Using LDA in GPAW, we search for the pressure that gives NiCu (P3m1) a volume per atom of 10.29 Å³, within a tolerance of 0.02 Å³. Calculations can be done at 0, 2, 4 and 8 GPa and at no other settings.

At 8 GPa, the first result is 10.12 Å³. The current value is too low. From physics, pressure lowers the volume per atom, so the search moves on to 2 GPa. The result is 10.37 Å³.

Going by a straight line through the two latest runs, the target sits at about 3.9 GPa. We run at 4 GPa and obtain 10.28 Å³. This is within the tolerance, and no further runs are needed.